Screening of crystals of four elements for a given volume per atom

Task: find which of 9 crystals of four elements has a volume per atom of 24.00 Å³, within 0.60 Å³. The volume per atom is calculated for one candidate at a time with PBEsol in Quantum ESPRESSO. The mean atomic mass is already known for all candidates and is listed as follows.

```json
[
  {"candidate": "ZrTi2VS8 (P2/m)", "mean atomic mass (u)": 41},
  {"candidate": "HfCu2HgS4 (I-42m)", "mean atomic mass (u)": 79},
  {"candidate": "Zn2AlGa3O8 (R-3m)", "mean atomic mass (u)": 35},
  {"candidate": "CaHfAl2O6 (I-42m)", "mean atomic mass (u)": 37},
  {"candidate": "MnAlFeAs (P2_1)", "mean atomic mass (u)": 53},
  {"candidate": "CdCu2SnS4 (I-42m)", "mean atomic mass (u)": 61},
  {"candidate": "Cu2HgSnSe4 (I-42m)", "mean atomic mass (u)": 95},
  {"candidate": "Cd3Hg3Se2S4 (Cm)", "mean atomic mass (u)": 102},
  {"candidate": "SrLaInO4 (I4mm)", "mean atomic mass (u)": 58}
]
```

Earlier results for crystals of four elements show that those with a higher mean atomic mass mostly have a larger volume per atom. This guides the choice of candidates.

First candidate: CdCu2SnS4. Calculated volume per atom: 20.68 Å³. Since the result is below target, HfCu2HgS4 is chosen for its higher mean atomic mass of 79 u. It gives 20.64 Å³. The result for HfCu2HgS4 moved away from the target, against the rule of thumb. Mean atomic mass is therefore not the only factor. The search continues. Since the result is below target, Cu2HgSnSe4 is chosen for its higher mean atomic mass of 95 u. It gives 24.16 Å³. That matches the target of 24.00 Å³, so this crystal is the one sought. The search is complete after three runs.